## Target volume per atom of TaWC2 (R-3m) by varying the strain along [1-100] under uniaxial stress

At which strain along [1-100] under uniaxial stress does the volume per atom of TaWC2 (R-3m) reach 10.84 Å³, within 0.01 Å³? Calculations with MACE-MPA-0 in MACE 0.3.16 answer this. We can run at -1.2, 0, +1.2 and +2.4 % and at no other setting.

First result: 10.80 Å³, at 0 %.

The value so far is too low. Since stretching a crystal usually gives it more volume, the next setting is +1.2 %, which gives 10.84 Å³. That is within tolerance, so no further run is needed. The search took two runs.